# A worked search: volume per atom across crystals of space group C2/m

This example shows how to search 12 crystals of space group C2/m for a volume per atom of 31.005 Å³, to within 0.900 Å³, by calculating the volume per atom of one candidate at a time with PBEsol in VASP.

The following table gives the mean atomic mass of each candidate. These values are already known.

```
candidate    mean atomic mass (u)
La5PN4                       78.2
ZnPb5Te6                    155.6
AgNbO3                       49.8
Zr3Hf2Ti2N7                  58.9
Zr2Nb2ReW                   123.1
LiFeO2                       23.7
LiBiO3                       52.8
Ti2NbAl9                     36.0
TiNbRe2                     128.3
TiTa2Nb2N5                   66.6
K3LaY2Te6                   100.0
Ba2Ni5Ge4                    78.1
```

Earlier results for crystals of space group C2/m show that those with a higher mean atomic mass mostly have a larger volume per atom. We use this to guide our choice.

We begin with AgNbO3, which gives a volume per atom of 14.251 Å³. We are below the target, so we go to TiNbRe2, whose mean atomic mass is higher at 128.3 u. This gives 15.281 Å³. Since the value is too low, we look for a higher mean atomic mass. ZnPb5Te6 has 155.6 u, and its result is 31.560 Å³. This is within the tolerance, so this crystal is the one we were looking for.